The question is which biaxial strain in the (0001) plane brings the density of La2Te2S (R-3m) to 5.31 g/cm³, within 0.02 g/cm³. Calculations with rev-vdW-DF2 in VASP 6.6.1 answer it. The available settings are -3, -1.5, 0, +1.5 and +3 %. No others can be run.

Run one is at +3 %. It gives 5.24 g/cm³.

The value so far is too low. It is known that stretching a crystal usually lowers its density. This points to +1.5 %. The run there gave 5.32 g/cm³.

This is close enough to 5.31 g/cm³. The search is complete.

Between the runs, the value 5.31 g/cm³ would fall at roughly +1.69 %.